# Fe3Si (Fm-3m): adjusting pressure to reach a required Drude plasma energy

Problem: determine the pressure that gives Fe3Si (Fm-3m) a Drude plasma energy of 3.2 eV ± 0.1 eV. Method: PBE, as run in VASP. Only the settings 0, 5, 10 and 20 GPa can be computed.

The first run, at 0 GPa, gives 4.0 eV.

An extreme setting was used first, and the value it produced is above the target. Because no setting lies further out, the search proceeds inward to 10 GPa, which gives 3.8 eV.

The direction was right, but the value is still short of the target. A run further along, at 20 GPa, gives 3.2 eV.

The result lies within the tolerance of the target value, and the search stops after three runs.

The following table gives the runs in the sequence in which they were carried out.

\begin{tabular}{lr}
\hline
pressure (GPa) & Drude plasma energy (eV) \\
\hline
0 & 4.0 \\
10 & 3.8 \\
20 & 3.2 \\
\hline
\end{tabular}